Here, 14 crystals of three elements are candidates for a Debye temperature of 217.74 K, with a tolerance of 20.00 K. Their Debye temperatures are calculated singly with HSE06, run in the unnamed plane-wave code, until one fits.

Earlier calculations provide the mean nearest-neighbour distance of each candidate, as listed below.

| candidate | structure | mean nearest-neighbour distance (Å) |
|---|---|---|
| AlIrO4 | I4_1md | 1.87 |
| Al3Ni2Ru | P4/mmm | 2.50 |
| CdPb5S6 | C2/m | 2.83 |
| Nb2PtSi2 | Immm | 2.47 |
| InNiSn | I4/mmm | 2.70 |
| Ba4CaO5 | I4/m | 2.57 |
| NbVMo2 | F-43m | 2.71 |
| VPdPt | Pmmm | 2.67 |
| CaHgO2 | R-3m | 2.06 |
| Sc4GaN5 | R-3m | 2.21 |
| AlWN2 | P3m1 | 1.89 |
| In2Ni6C | Fm-3m | 2.05 |
| AgAsN2 | I-42d | 1.94 |
| GaMoO4 | Cmmm | 1.93 |

The choice of candidates is guided by a trend seen in earlier results for crystals of three elements, in which a larger mean nearest-neighbour distance is mostly accompanied by a lower Debye temperature. Calculated first, Ba4CaO5 has a Debye temperature of 326.99 K. Since the value is too high, the next candidate should have a larger mean nearest-neighbour distance. CdPb5S6, with 2.83 Å, gives 217.92 K. This is the crystal the search was meant to find, and it took two runs to reach it.